To find which of 10 crystals that contain gallium reaches a minimum direct gap of 0.911 eV within 0.070 eV, the candidates are calculated one by one with PBE in SIESTA 5.4.2.

Earlier calculations give the mean nearest-neighbour distance of each candidate, as listed below.

```
candidate          mean nearest-neighbour distance (Å)
Al2GaSb2As (Imm2)                                 2.57
Ga2O3 (Cmcm)                                      1.99
AlGaInN3 (P2_1)                                   1.97
GaInCu2S4 (I-4)                                   2.36
ScGa2InO6 (P-3m1)                                 2.01
Zr2GaTlO6 (Amm2)                                  2.07
Al2GaP3 (P3m1)                                    2.39
AlGa3As2P2 (Cm)                                   2.42
Ga3AlN4 (P3m1)                                    1.95
Sc2GaN3 (I4/mmm)                                  2.19
```

Within crystals that contain gallium, earlier results show that the minimum direct gap is mostly smaller where the mean nearest-neighbour distance is larger. This tendency guides the selection.

1. With Zr2GaTlO6 as the first candidate, the result is 2.284 eV.
2. To bring the value down, the next candidate is AlGa3As2P2, whose mean nearest-neighbour distance is larger at 2.42 Å. The result is 0.892 eV.

This crystal is therefore the one that was sought.